At which biaxial strain in the (001) plane does the volume per atom of ScCu2 (I4/mmm) come to 15.48 Å³, within 0.03 Å³? Calculations with PBE in GPAW 26.7.0 answer this. At present, the runs are limited to -1.6, -0.8, 0, +0.8 and +1.6 %.

First, at 0 %: 15.32 Å³.

So far the result is too low, and stretching a crystal usually gives it more volume. This points to +0.8 % as the next setting. It gives 15.46 Å³.

With the target of 15.48 Å³ met within the tolerance, the search ends.